## Biaxial strain in the (0001) plane needed for a target mean nearest-neighbour distance of BaSrTi2O6 (R3m)

The question is at which biaxial strain in the (0001) plane the mean nearest-neighbour distance of BaSrTi2O6 (R3m) comes to 2.0678 Å, within 0.0004 Å. The runs use PET-OMat-S+D3(BJ) in UPET. Calculations can be done at -2, -1, 0, +1 and +2 % and at no other setting.

The search starts at +2 %. The result is 2.0579 Å. The first run used a setting at one end of the range. Its value was too low. Only settings on one side remain. The next run uses 0 %. It gives 2.0640 Å. A straight line through the last two runs reaches the target at about −1.2 %. The nearest available setting is −1 %. It gives 2.0670 Å. The value moved toward the target but did not reach it. So the run at −2 % goes further. It gives 2.0688 Å. The target 2.0678 Å falls between two neighbouring settings, −2 % and −1 %. Neither result is within the tolerance. The search stops here. The nearest result comes from −1 % and is 2.0670 Å. Interpolating linearly, the target would be reached at about −1.4 %.